### Screening crystals that contain germanium for a target Young's modulus

This search goes through 10 crystals that contain germanium, calculating the Young's modulus of each in turn with r2SCAN in the unnamed plane-wave code, until one reaches 312.7 GPa within 10.0 GPa.

Listed below is the volume per atom for each candidate, taken from earlier calculations.

| candidate | structure | volume per atom (Å³) |
|---|---|---|
| ZnNi2Ge | Heusler | 11.80 |
| GeSnO2 | P4mm | 15.93 |
| NbGe2 | I4/mmm | 16.27 |
| GePb2C | P-4m2 | 25.00 |
| Si2GeSnO8 | Cmmm | 9.18 |
| Cu2GeTe3 | Imm2 | 26.81 |
| MgGeO3 | R-3 | 9.70 |
| Ti4Ni3PtGe4 | P-43m | 15.51 |
| GeSn2Te4 | C2/m | 31.55 |
| Ti2NiPtGe2 | P-4m2 | 16.19 |

Earlier results for crystals that contain germanium show that those with a larger volume per atom mostly have a lower Young's modulus. This guides the choice.

The first candidate is Cu2GeTe3, and its Young's modulus comes out as 65.6 GPa. Below target, so the search moves to a smaller volume per atom: ZnNi2Ge at 11.80 Å³ gives 114.6 GPa. Too low. Turning to a smaller volume per atom, the next candidate is Si2GeSnO8 (9.18 Å³), which gives 397.4 GPa. Linear estimate: a volume per atom near 9.96 Å³. The closest remaining candidate is MgGeO3 at 9.70 Å³, which yields 271.8 GPa. Between 9.18 Å³ and 9.70 Å³ is where the volume per atom of the wanted crystal should lie, judging by the results so far and the rule used for the search. No untried candidate lies in that range, so the search ends without a result. The closest value, 271.8 GPa, belongs to MgGeO3.